Among 8 sheets that contain oxygen, we looked for a crystal with an ionisation energy of 7.36 eV, within 0.09 eV. Each candidate was calculated separately with LDA in GPAW. The geometries came from an earlier relaxation with r2SCAN+rVV10. Before the search began, we collected the band gap of each candidate from earlier calculations, as shown in the table.

| candidate | form | band gap (eV) |
|---|---|---|
| CdH2O2 | 4 layers | 1.7 |
| HfSnO3 | 2 layers | 2.5 |
| SnPHO3 | single layer | 4.0 |
| SnO | single layer | 2.5 |
| PbO | 2 layers | 2.3 |
| B2O3 | single layer | 5.1 |
| MoO3 | 2 layers | 1.8 |
| GeO | 3 layers | 1.1 |

Among sheets that contain oxygen, earlier results indicated that the ionisation energy was mostly higher where the band gap was larger. The search was guided by this.

The calculation for the first candidate, PbO, gave 5.07 eV. That was too low, so a crystal with a larger band gap came next: SnPHO3, whose band gap was 4.0 eV. It gave 6.18 eV. Because the last result was too low, B2O3, with a larger band gap of 5.1 eV, was calculated next and gave 7.42 eV. This crystal met the requirement, and no further candidates were checked.